Finding the biaxial strain in the (001) plane at which MoSiC (I4mm) reaches a given minimum optical phonon frequency

To find the biaxial strain in the (001) plane that gives MoSiC (I4mm) a minimum optical phonon frequency of 93 cm⁻¹ within 5 cm⁻¹, I ran PBEsol calculations in the unnamed code. Runs are possible only at -1.6, -0.8, 0, +0.8 and +1.6 %.

I started at 0 %, which gives 122 cm⁻¹.

This is above the target, and the direction is not yet known. A second run at -1.6 % gives 81 cm⁻¹.

The linear estimate from the last two runs is about -1.13 %. The closest setting available is -0.8 %, giving 104 cm⁻¹.

There is no setting that meets 93 cm⁻¹ within the tolerance. The results for the neighbouring settings -1.6 % and -0.8 % lie on either side of it, and neither is close enough. -0.8 % is the closer one, at 104 cm⁻¹. Joining the two results with a straight line gives about -1.18 % for the target.

Below is each run mentioned so far, in the sequence in which it was carried out.

| strain (%) | min. optical phonon at Γ (cm⁻¹) |
|---|---|
| 0 | 122 |
| -1.6 | 81 |
| -0.8 | 104 |